Objective: find the biaxial strain in its plane at which the minimum direct gap of PbSnS2 (single layer) reaches 1.44 eV, within 0.01 eV. Method: WC calculations in GPAW. Structures: relaxed in advance with PBE, not with the method used for these values. The accessible settings are limited to -0.75, 0, +0.75 and +1.5 %.

At +1.5 %, the first result is 1.48 eV.

The extreme setting used first gave a value above the target, so the search continues on one side only, with 0 %. The result is 1.42 eV.

Drawing a straight line through the last two points puts the target near +0.50 %. The run at +0.75 %, the closest available setting, gives 1.45 eV.

The result meets the target of 1.44 eV within tolerance. The search ends after three runs.